Which of the 11 crystals of space group Imm2 reaches a band gap of 2.0 eV, within 0.1 eV? To answer this, GFN1-xTB calculations in tblite 0.8.0 are run for one candidate at a time. For each candidate, the volume per atom is already known from earlier calculations:

| candidate | volume per atom (Å³) |
|---|---|
| Ge9Pb | 25.73 |
| SiC3 | 8.35 |
| B3PN2 | 7.78 |
| AlB7P8 | 16.49 |
| TaSi4C5 | 11.79 |
| B4P3N | 14.06 |
| NbMo3S8 | 17.32 |
| ZrSi4C5 | 12.16 |
| TaMo3Se8 | 19.50 |
| Si4GeC5 | 11.46 |
| W3MoSe8 | 19.04 |

For crystals of space group Imm2, earlier results point to a link: a larger volume per atom usually comes with a smaller band gap. The search uses this as a guide.

First in line is B3PN2, whose band gap is 3.2 eV. This is too high, so a crystal with a larger volume per atom is next: B4P3N, with 14.06 Å³. It gives 0.7 eV. Drawing a straight line through the two latest results gives a volume per atom of about 10.79 Å³. Among the remaining crystals, Si4GeC5 (11.46 Å³) is nearest, with a result of 2.1 eV. Its value matches the target of 2.0 eV within the tolerance, so the search ends here.